The question is which of 10 crystals that contain zinc has a longitudinal speed of sound of 7.176 km/s, within 0.100 km/s. The longitudinal speed of sound is calculated for one candidate at a time with MACE-MPA-0 in MACE. From earlier calculations, the mean nearest-neighbour distance of each candidate is already known:

```json
[
  {"candidate": "Zn2CdSe2S", "structure": "P1", "mean nearest-neighbour distance (Å)": 2.456},
  {"candidate": "Zn3CdO4", "structure": "Cm", "mean nearest-neighbour distance (Å)": 2.024},
  {"candidate": "MgZnCd2O4", "structure": "Cm", "mean nearest-neighbour distance (Å)": 2.047},
  {"candidate": "MgZn4O5", "structure": "R-3m", "mean nearest-neighbour distance (Å)": 2.155},
  {"candidate": "Zn8Se3S5", "structure": "P3m1", "mean nearest-neighbour distance (Å)": 2.386},
  {"candidate": "ZnNiRu2", "structure": "P4/mmm", "mean nearest-neighbour distance (Å)": 2.607},
  {"candidate": "ZnCdHgTe3", "structure": "Cm", "mean nearest-neighbour distance (Å)": 2.753},
  {"candidate": "ScZn2PN4", "structure": "I-4", "mean nearest-neighbour distance (Å)": 1.821},
  {"candidate": "MgZn3Cd2O6", "structure": "C2", "mean nearest-neighbour distance (Å)": 2.036},
  {"candidate": "Zn4CdTeS4", "structure": "R3m", "mean nearest-neighbour distance (Å)": 2.404}
]
```

The choice of candidates is guided by earlier results for crystals that contain zinc, in which a larger mean nearest-neighbour distance has mostly gone together with a lower longitudinal speed of sound.

1. First up is Zn4CdTeS4, with a result of 4.287 km/s.
2. The result is too low, so a crystal whose mean nearest-neighbour distance is smaller comes next. That is ScZn2PN4 (1.821 Å), which gives 7.152 km/s.

ScZn2PN4 meets the target with 7.152 km/s, after two runs.